Goal: find the biaxial strain in the (0001) plane at which the density of In3P2N (P3m1) reaches 5.21 g/cm³, within 0.01 g/cm³. Calculations with PBEsol in VASP 6.6.1. The available settings are -1.6, -0.8, 0, +0.8 and +1.6 %, and no others can be run.

At 0 % the result is 5.31 g/cm³. As stretching a crystal usually lowers its density, a value that is too high calls for a step toward +1.6 %. That run gives 5.20 g/cm³. The target is met within tolerance after two runs. No further runs. An interpolation puts exactly 5.21 g/cm³ at roughly +1.455 %.